## InAs (zinc blende): ionisation energy as controlled by thickness of a film with (110) faces

Using LDA in GPAW, the thickness of a film with (110) faces was adjusted from run to run to bring the ionisation energy of InAs (zinc blende) to 5.114 eV, within 0.010 eV. Geometry relaxation was done separately with PBE, and the resulting structures were used as they stood. The available settings are limited to 4.4, 8.7, 13.1 and 17.5 Å.

A first calculation at 13.1 Å returns 5.054 eV. Being too low, the first result leaves the direction open. A second run at 17.5 Å returns 5.030 eV. The result moved further from the target. A run on the opposite side, at 8.7 Å, gives 5.114 eV. That lies close enough to 5.114 eV, and the search stops after three runs.